The task is to find, among 10 crystals that contain tin, a crystal with a minimum optical phonon frequency of 32.09 cm⁻¹, within 2.00 cm⁻¹. Each candidate is calculated in turn with GFN1-xTB in tblite 0.8.0. Earlier work has given us the bulk modulus for all candidates, shown in the following table.

| candidate | bulk modulus (GPa) |
|---|---|
| Si2Ge3Sn5 (Cm) | 67 |
| Si3Sn (Fmm2) | 76 |
| Ga8GeSnO16 (P-1) | 109 |
| SiGeSn2 (P3m1) | 65 |
| Si2GeSn5 (Cm) | 59 |
| Si3Sn (P-4m2) | 80 |
| Si3Sn7 (R3m) | 61 |
| Si3Sn (R-3m) | 82 |
| Ge3Sn4Pb (P3m1) | 61 |
| Ge5Sn2C (R3m) | 71 |

In earlier results for crystals that contain tin, bulk modulus and minimum optical phonon frequency mostly rise together: a higher bulk modulus tends to mean a higher minimum optical phonon frequency.

For Si3Sn7, the first candidate, we obtain 24.69 cm⁻¹.

The value falls short, so we look for a higher bulk modulus. SiGeSn2 has 65 GPa and gives 25.53 cm⁻¹.

We need to go up, so we try a higher bulk modulus: Si2Ge3Sn5 at 67 GPa, which gives 33.48 cm⁻¹.

That lies close enough to 32.09 cm⁻¹, so this is the crystal the search was meant to find.